Adjusting the pressure to reach a wanted change in volume per atom in WSi2 (I4/mmm)

Problem: at which pressure does the change in volume per atom of WSi2 (I4/mmm) reach -2.3 %, within 0.1 %? We answer this with calculations using MACE-MPA-0 in MACE 0.3.16. Only the settings 2, 4, 6 and 8 GPa are available for the calculations.

Start with a run at 4 GPa. This gives -1.2 %. This is too high. One run alone does not tell us which way to go, so we try 2 GPa. It gives -0.6 %. The linear estimate is 7.7 GPa. Of the available settings, 8 GPa is nearest. It yields -2.4 %. The result agrees with the target -2.3 % within the tolerance. We stop after three runs.